Which of 9 films with (110) faces has a surface energy of 0.495 J/m², within 0.030 J/m²? To answer this, the surface energy is computed for each candidate in turn, with PET-MAD-S 1.6+D3(BJ) in UPET. The table below lists the mean nearest-neighbour distance of each candidate as obtained in earlier calculations.

| candidate | crystal structure | film | mean nearest-neighbour distance (Å) |
|---|---|---|---|
| CuInS2(110) | I-42d | 3.9 Å | 2.304 |
| ZnTe(110) | zinc blende | 10.9 Å | 2.598 |
| AlAs(110) | zinc blende | 8.1 Å | 2.424 |
| LaSO(110) | Cmce | 5.4 Å | 2.145 |
| InCuSe2(110) | I-42d | 4.2 Å | 2.435 |
| KF(110) | rock salt | 16.9 Å | 2.607 |
| NbAs(110) | I4_1md | 7.3 Å | 2.546 |
| KCl(110) | rock salt | 11.3 Å | 3.067 |
| AlCuS2(110) | I-42d | 5.7 Å | 2.205 |

In selecting candidates, use was made of the observation that films with (110) faces with a larger mean nearest-neighbour distance mostly have a lower surface energy, according to earlier results.

1. The first candidate is LaSO(110), with a calculated surface energy of 1.146 J/m².
2. To lower the result, a candidate with a larger mean nearest-neighbour distance is selected: InCuSe2(110) (2.435 Å), giving 0.495 J/m².

This crystal is therefore the one sought.